### Films with (100) faces with a target electron affinity: a computational search

We search 16 films with (100) faces for an electron affinity of 3.202 eV, allowing a tolerance of 0.100 eV. Each candidate is treated individually with GPAW 26.7.0 at the HSE06@PBE level. The geometries used here were obtained from an earlier relaxation with r2SCAN. The band gap of each candidate, known from earlier calculations, is listed below.

| candidate | crystal structure | film | band gap (eV) |
|---|---|---|---|
| SiO2(100) | rutile | 10.5 Å | 6.7 |
| BaCdSbF(100) | P4/nmm | 4.6 Å | 1.2 |
| GaB2N3(100) | Imm2 | 8.2 Å | 3.5 |
| AlGa2Sb2As(100) | Imm2 | 4.3 Å | 1.4 |
| AlGa2As3(100) | Imm2 | 6.0 Å | 0.9 |
| LiGaO2(100) | Pna2_1 | 8.1 Å | 3.7 |
| AlGa4P5(100) | Imm2 | 5.8 Å | 1.1 |
| CaLaAlO4(100) | I4mm | 9.3 Å | 4.2 |
| Al3As2P(100) | I-4m2 | 8.0 Å | 1.9 |
| Mg2SeS(100) | Pmmn | 5.6 Å | 1.4 |
| ZnSiN2(100) | Pna2_1 | 13.1 Å | 3.5 |
| Mg4Zn3O7(100) | C2/m | 9.5 Å | 3.3 |
| CaZnBiF(100) | P4/nmm | 8.4 Å | 0.6 |
| Ga5As4P(100) | Imm2 | 6.0 Å | 0.9 |
| HfO2(100) | P4_2/nmc | 3.5 Å | 5.7 |
| AlGa4As5(100) | Imm2 | 4.0 Å | 2.4 |

The choice of the next candidate is informed by earlier results for films with (100) faces, in which the electron affinity tends to be smaller where the band gap is larger. The initial candidate, AlGa2As3(100), returns an electron affinity of 4.611 eV. The value lies above the target. The next candidate, GaB2N3(100), has a larger band gap of 3.5 eV and gives 3.241 eV. Accordingly, this is the crystal in question, and the search ends here.